### Matching a wanted density of states near the Fermi level among crystals that contain titanium

This section looks for one among 9 crystals that contain titanium with a density of states near the Fermi level of 0.78 states/eV per atom, within 0.02 states/eV per atom. Candidates are calculated one at a time with PBE+SOC in GPAW 26.7.0. Before these calculations, the structures were relaxed with PBEsol.

The candidates and their known values of mean atomic mass are shown below.

| candidate | mean atomic mass (u) |
|---|---|
| TiNbRu2 (P4/mmm) | 85.7 |
| TiTaRu2 (P4/mmm) | 107.7 |
| Ba2HfTiSe6 (P-3m1) | 97.5 |
| TiCu (P4/nmm) | 55.7 |
| TiWMoSi6 (Fmm2) | 55.1 |
| TiAg (P4/nmm) | 77.9 |
| TiNbSi2 (Cmmm) | 49.2 |
| ZrTi3N4 (P4/mmm) | 36.4 |
| TiTa (P-3m1) | 114.4 |

For crystals that contain titanium, a higher mean atomic mass mostly goes with a higher density of states near the Fermi level. The search uses this as a guide.

The first candidate is TiNbRu2. Its density of states near the Fermi level comes out as 0.75 states/eV per atom.

The value is too low. So the search moves to a higher mean atomic mass. The next candidate is Ba2HfTiSe6 (97.5 u), which gives 0.27 states/eV per atom.

The result for Ba2HfTiSe6 goes the wrong way. The mean atomic mass is therefore not the only factor. The search continues. To bring the value up, TiTa is chosen for its higher mean atomic mass of 114.4 u. It yields 1.42 states/eV per atom.

A linear estimate from the last two results places the target near a mean atomic mass of 105.0 u. The closest remaining candidate is TiTaRu2 (107.7 u). It gives 0.77 states/eV per atom.

The result for TiTaRu2 is 0.77 states/eV per atom. This meets the target.